Finding the biaxial strain in the (0001) plane that gives ZrTiNb2N4 (R3m) its target in-plane stress

We want the biaxial strain in the (0001) plane at which the in-plane stress of ZrTiNb2N4 (R3m) comes to -5.482 GPa, give or take 0.900 GPa. Calculations with PBEsol in Quantum ESPRESSO 7.5 should tell us. Keep in mind that the calculations can only be done at -2, -1, +1 and +2 %.

First up is +1 %, giving 4.578 GPa. So far the result is too high. We know that more stretching needs more tensile stress, so that points to -2 % as the next setting. It gives -9.550 GPa.

A linear estimate from the last two points puts the target near -1.1 %, so we run the closest setting, -1 %, and get -4.907 GPa. That is inside the tolerance, so the search stops here after three runs.